Calculations with PBEsol in VASP 6.6.1 determine the biaxial strain in the (001) plane at which AlNi3 (Cu3Au type) has an in-plane stress of -5.31 GPa, to within 0.40 GPa. The available settings are limited to -2, -1, +1 and +2 %.

Run 1 at +2 % yields 3.71 GPa.

The last result was too high. Given that more stretching needs more tensile stress, +1 % is chosen next. It yields 2.02 GPa.

Not far enough yet. Continuing in the same direction to -1 %: -2.41 GPa.

From a straight line through the two latest results, the target is expected near -2.3 %. At -2 %, the nearest setting available, the result is -5.11 GPa.

The target was -5.31 GPa. This result is within tolerance, and the search stops here.